# Which strain along [11-20] under uniaxial stress gives Zn2SeS (P3m1) the wanted volume per atom

At which strain along [11-20] under uniaxial stress does the volume per atom of Zn2SeS (P3m1) reach 21.230 Å³, within 0.020 Å³? AM05 calculations in VASP answer this. Calculations are available only at 0, +1.5, +3 and +4.5 %.

Run one, at 0 %: 20.964 Å³.

It is known that stretching a crystal usually gives it more volume. The value so far is too low, so the search continues with +3 %, which yields 21.221 Å³.

That result meets the target of 21.230 Å³ within the tolerance. The search stops after two runs.